The share of P replaced by Si at which Al4SbAsP2 (Pm) reaches a target lattice parameter b

At which share of P replaced by Si does the lattice parameter b of Al4SbAsP2 (Pm) reach 3.9937 Å, within 0.0020 Å? CHGNet 0.3.0 calculations in the chgnet package answer this. The set of possible settings consists of 0, 8.33, 12.5 and 25 % and nothing in between.

At 25 %, the first calculation yields 4.0409 Å. The run at the extreme setting returns a value above the target. This leaves settings on one side only, and the next candidate there is 12.5 %. It yields 4.0100 Å.

A straight line through the last two runs reaches the target at about 5.9 %. The nearest available setting, 8.33 %, gives 4.0057 Å. The last step went the right way but not far enough, so we go on to 0 %. It gives 3.9941 Å. With this run the target 3.9937 Å is met within the tolerance. The search is complete after four runs.